### Finding a target volume per atom among crystals of space group P-3m1

My aim was to find a crystal among 13 crystals of space group P-3m1 with a volume per atom of 10.034 Å³, allowing a deviation of 0.400 Å³. Each candidate was calculated separately with PBEsol in VASP. The table below lists the mean atomic mass of each candidate, which was already known.

| candidate | mean atomic mass (u) |
|---|---|
| Mn3FeTe4 | 91 |
| La2SO2 | 68 |
| SrSi2Sn2 | 76 |
| LaScO3 | 46 |
| Ti3Fe6Sn2C | 61 |
| Hf2As2S | 108 |
| Li2AgHF2 | 27 |
| Ti3Ta3Al2C4 | 66 |
| Ca2CdO3 | 40 |
| V3WAs4 | 80 |
| SrHfCl2 | 84 |
| Ca2NF | 28 |
| Ta2NbC3 | 82 |

Among crystals of space group P-3m1, a higher mean atomic mass mostly goes with a larger volume per atom, according to earlier results. This helped me decide which candidate to try. The search started with SrSi2Sn2, whose volume per atom turned out to be 25.982 Å³. The value was too high. I therefore picked Li2AgHF2, with a lower mean atomic mass of 27 u, and got 9.928 Å³. This crystal is the one I was looking for, so the search ended there.